This search looks for the biaxial strain in the (100) plane at which the maximum atomic spin moment of Mn4Al11 (P-1) comes to 0.856 μB, within 0.030 μB. Each run uses PBE in Quantum ESPRESSO. Only the values 0, +1.2, +2.4 and +3.6 % can be sampled in the calculations.

At 0 %, the first run gives 0.765 μB. Run one used the outermost setting, and the value came out too low. The remaining settings are all on one side. The search moved to +2.4 %. This run gave 0.929 μB. A straight line through the last two runs reaches the target at about +1.3 %. The nearest available setting is +1.2 %, which gives 0.839 μB. This meets the target of 0.856 μB within the tolerance. The search ends.